Our target is a density of 6.808 g/cm³ for SnO2 (P4_2/mnm), within 0.020 g/cm³, and the setting to vary is the biaxial strain in the (110) plane. Each run is an r2SCAN+D3(BJ) calculation in the unnamed code. The choice is limited, as the calculations can be carried out only at -1.2, 0, +1.2 and +2.4 %.

The first run, at 0 %, gives 6.949 g/cm³. Because stretching a crystal usually lowers its density, a value that is too high points towards +1.2 %. Running that setting yields 6.816 g/cm³. Close enough to the target of 6.808 g/cm³, that result ends the search.